At what pressure does MoSeS (Cm) get a volume per atom of 17.156 Å³, within 0.020 Å³? Calculations with PET-OMAD-S+D3(BJ) in UPET 0.3.1 answer that. Runs were only possible at 0, 0.5, 1, 1.5 and 2 GPa, so the answer is limited to those points.

I began at 0 GPa and got 17.495 Å³. Given that pressure lowers the volume per atom and that the result is too high, 1 GPa is next. That run returned 17.252 Å³. From a linear estimate through the last two runs, the target should be near 1.40 GPa. The closest available setting, 1.5 GPa, gives 17.142 Å³. That is within tolerance of the target, so the search stops here.